This search looks for the thickness of a film with (110) faces that brings the mean nearest-neighbour distance of TiC (zinc blende) to 1.9977 Å, within 0.0010 Å, using PBE in GPAW 26.7.0. We can run at 6.7, 8.4, 10 and 11.7 Å, nothing in between.

Run one is at 10 Å and gives 2.0023 Å. The value is above the target. A single run says nothing about direction, so 8.4 Å is tried as well and gives 1.9981 Å. The search ends with this run, as the result lies within the tolerance.